## Choice of the pressure for a given lattice parameter a of La2YAl3O9 (Cmmm)

We search for the pressure that brings the lattice parameter a of La2YAl3O9 (Cmmm) to 5.2676 Å ± 0.0040 Å. All runs use PBEsol in VASP 6.6.1. The choice of setting is limited to 0, 3, 6 and 12 GPa.

We start at 6 GPa. The result is 5.2459 Å. The value so far is too low. Since pressure usually shortens the lattice parameters, the next setting is 3 GPa. It gives 5.2687 Å.

The value 5.2687 Å at 3 GPa meets the target of 5.2676 Å. This took two runs. For exactly 5.2676 Å, interpolation between runs gives a setting of about 3.14 GPa.